# Matching a wanted bulk modulus within a set of crystals that contain yttrium

Using UPET 0.3.1 with PET-OMAD-S, we calculate the bulk modulus of 10 crystals that contain yttrium one at a time, until one reaches 98.63 GPa within 3.00 GPa. For reference, we list the volume per atom of each candidate. These values come from earlier calculations.

| candidate | structure | volume per atom (Å³) |
|---|---|---|
| LuY3Ni4Sb4 | P-43m | 20.39 |
| YHg | CsCl type | 24.59 |
| YCuAs2 | P4/nmm | 18.10 |
| YTaS4 | P2/c | 21.05 |
| YAlN2 | Ima2 | 14.03 |
| LiYTe2 | R-3m | 27.51 |
| YPd2Si2 | I4/mmm | 16.63 |
| LaY3Se4 | Pm-3m | 24.09 |
| Y2GaSn2Sb | Amm2 | 24.64 |
| YTlS2 | R-3m | 25.03 |

Among crystals that contain yttrium, a larger volume per atom has mostly gone together with a lower bulk modulus in earlier results. This helps us decide which candidate to try next. We start the search with YAlN2 and obtain 138.50 GPa. That lies above the target, so we look for a larger volume per atom. The choice is LuY3Ni4Sb4, whose volume per atom is 20.39 Å³, and the result is 97.28 GPa. This crystal is the one we were looking for, so the search ends here.